The question was which of 11 crystals of three elements had a mean nearest-neighbour distance of 2.517 Å, within 0.040 Å. The mean nearest-neighbour distance was calculated for one candidate at a time with SevenNet-l3i5+D3(BJ) in SevenNet 0.13.0. Each candidate's mean atomic mass was available in advance and is shown in the table below.

| candidate | structure | mean atomic mass (u) |
|---|---|---|
| Ba3PbO4 | Amm2 | 85.40 |
| CaSnO2 | P4mm | 47.70 |
| SrClF | P4/nmm | 47.36 |
| ZnBe2F6 | C222 | 21.93 |
| KNa3Se2 | P-4m2 | 44.34 |
| AlIn2P3 | P3m1 | 58.26 |
| Mg3ZnF8 | Pmmm | 24.19 |
| SiC3O8 | C2 | 16.01 |
| LiErO2 | I4_1/amd | 51.55 |
| Mo2SeS3 | Pm | 61.18 |
| Al3InN4 | Amm2 | 31.47 |

The choice was guided by earlier results for crystals of three elements, in which a higher mean atomic mass mostly went with a larger mean nearest-neighbour distance.

For the first candidate, CaSnO2, the calculation gave a mean nearest-neighbour distance of 2.214 Å.

Since the result was too low, the next candidate was chosen with a higher mean atomic mass. This was Mo2SeS3 (61.18 u), which gave 2.421 Å.

As the result lay below the target, Ba3PbO4 was taken next for its higher mean atomic mass of 85.40 u, and it gave 2.541 Å.

This crystal met the target within the tolerance, which concluded the search after three runs.